Here the question is at which biaxial strain in the (001) plane the minimum optical phonon frequency of AlAs (zinc blende) comes to 345 cm⁻¹ (within 1 cm⁻¹). Calculations with PBEsol in VASP 6.6.1 provide the answer. Runs are available at -1.5, -0.75, +0.75 and +1.5 % and at no other settings.

Beginning at +0.75 %, we find 349 cm⁻¹. Since the result is too high and one run alone does not show the direction, a second run followed at +1.5 %. It yields 345 cm⁻¹. That result lies within the tolerance, and no further runs were needed. The search took two runs in total.